The question is at which pressure the lattice parameter a of Zr3ZnCu2 (Fd-3m) reaches 11.5634 Å, within 0.0100 Å. Calculations with PBEsol in Quantum ESPRESSO provide the answer. Calculations are available only at 0, 3, 6 and 9 GPa, so the search is confined to these settings.

The first calculation, at 0 GPa, gives 11.7338 Å.

Because pressure usually shortens the lattice parameters, a result that is too high points to the side of the range where 6 GPa lies, and the run at that setting gave 11.5692 Å.

That result falls within the tolerance, which brought the search to an end.